Among 10 crystals that contain tungsten, the one with a transverse speed of sound of 4.0 km/s, within 0.1 km/s, is sought. The transverse speed of sound is calculated for one candidate at a time with MACE-MPA-0 in MACE.

Known values of the mean atomic mass are collected for every candidate in the table below.

| candidate | structure | mean atomic mass (u) |
|---|---|---|
| NiIrW2 | Pmm2 | 155 |
| Co5IrW2 | Amm2 | 107 |
| WO3 | P6/mmm | 58 |
| Rh6WMo | P-6m2 | 112 |
| NbW2Mo3 | Amm2 | 125 |
| HfWMoC2 | R3m | 96 |
| Ti2VW3N6 | Imm2 | 65 |
| W5Si7Ge3 | Fmm2 | 89 |
| WSiC2 | P6_3mc | 59 |
| AlW2 | Fmmm | 132 |

The choice of the next candidate was guided by earlier results for crystals that contain tungsten, according to which the transverse speed of sound mostly falls as the mean atomic mass rises.

1. A first calculation is performed for NbW2Mo3 and yields a transverse speed of sound of 3.1 km/s.
2. As the value falls short of the target, a candidate with a lower mean atomic mass is chosen, namely Ti2VW3N6 (65 u), which yields 3.8 km/s.
3. A crystal with a lower mean atomic mass is required because the result lies below the target. WO3, with a mean atomic mass of 58 u, is calculated next and gives 4.0 km/s.

This is within the tolerance of the target, 4.0 km/s, and this crystal is therefore identified as the one sought. The search ended after three runs.